The question is at which pressure the band gap of AlGaO3 (R-3) comes to 5.019 eV, within 0.010 eV. The runs use r2SCAN in GPAW. These calculations start from structures relaxed with another method, PBEsol. Runs are possible only at 0, 1.5, 3 and 4.5 GPa.

First run at 4.5 GPa. Result: 5.090 eV.

Run 1 was at an end of the available range. The value was too high. The search continues on the one remaining side. Setting 1.5 GPa gives 4.941 eV.

From the last two runs, a straight line puts the target at about 3.1 GPa. At 3 GPa, the closest setting, the run gives 5.017 eV.

This is within the tolerance. The search ends.